To find the biaxial strain in the (0001) plane at which GeSnSeS3 (P3m1) has a density of 4.70 g/cm³ (within 0.01 g/cm³), I did a series of PET-MAD-S 1.6+D3(BJ) runs with UPET. The calculations can only be run at -4.5, -3, -1.5 and 0 %.

I started at 0 %, which gave 4.61 g/cm³. So far the value had come out too low. As stretching a crystal usually lowers its density, the sensible next step was −3 %, and that run gave 4.79 g/cm³.

A linear estimate from the last two points puts the target at roughly −1.5 %, so the next run was at −1.5 %, the closest available setting, giving 4.70 g/cm³. That falls within the tolerance, so no further runs were needed.

Below is a summary of each run mentioned above, kept in the order I ran them.

| strain (%) | density (g/cm³) |
|---|---|
| 0 | 4.61 |
| −3 | 4.79 |
| −1.5 | 4.70 |